Density of TiAl (P4/mmm) as a function of pressure

At which pressure does the density of TiAl (P4/mmm) reach 4.141 g/cm³, within 0.010 g/cm³? Calculations with PET-OMAD-S in UPET answer this. The runs are limited to 0, 3, 6 and 9 GPa.

The first run, at 0 GPa, gives 3.939 g/cm³.

So far the result is too low. Since pressure raises the density, the next run uses 3 GPa. The result is 4.046 g/cm³.

A straight line through the last two runs reaches the target at about 5.7 GPa. The nearest available setting is 6 GPa. It gives 4.143 g/cm³.

This is within the tolerance of the target, 4.141 g/cm³. The search ends here, after three runs.